This page records a search for the thickness of a film with (110) faces that brings the mean nearest-neighbour distance of ScS (rock salt) to 2.494 Å (tolerance 0.003 Å), using MACE-MPA-0 as implemented in MACE. Results can be obtained at 3.6, 5.5, 7.3 and 9.1 Å, but not at intermediate or further settings.

Starting at 5.5 Å, the calculation returns 2.543 Å. As the value exceeds the target and the direction is not yet known, the next run is placed at 7.3 Å. It gives 2.544 Å.

Since the last change was in the wrong direction, 3.6 Å is tried instead and yields 2.496 Å. The tolerance is satisfied with this run, which concludes the search after three runs.